At what biaxial strain in its plane does GaTe (single layer) reach a mean nearest-neighbour distance of 2.566 Å, within 0.002 Å? I addressed this with a series of SevenNet-0+D3(BJ) calculations in SevenNet. Calculations can be carried out only at the following settings: -2, -1, 0, +1 and +2 %.

I began at 0 % and obtained 2.551 Å. It is known that stretching a crystal usually moves its atoms apart. As my value so far was too low, I moved to +2 %, where the calculation gave 2.569 Å.

With the target enclosed by the runs at 0 % and +2 %, the next calculation used +1 % and yielded 2.560 Å. Neither +1 % nor +2 % brought the result within the tolerance, although these adjacent settings bracket the target of 2.566 Å. The best of the two is +2 %, at 2.569 Å. By linear interpolation, the target would be met at approximately +1.7 %.

The runs discussed so far are summarised below, in the order in which I made them.

| strain (%) | mean nearest-neighbour distance (Å) |
|---|---|
| 0 | 2.551 |
| 2 | 2.569 |
| 1 | 2.560 |